**Finding the biaxial strain in the (001) plane that gives TiTa5C6 (C2/m) a chosen density**

The aim is to find the biaxial strain in the (001) plane that brings the density of TiTa5C6 (C2/m) to 13.177 g/cm³, to within 0.040 g/cm³. Calculations use PET-MAD-S 1.6 in UPET. The available settings are -3, -1.5, 0, +1.5 and +3 %, and runs are limited to these.

The first run, at 0 %, gives 12.955 g/cm³.

Next comes -1.5 %, chosen because stretching a crystal usually lowers its density and the value so far is too low. This run gives 13.167 g/cm³.

The target of 13.177 g/cm³ is thus met within the tolerance after two runs.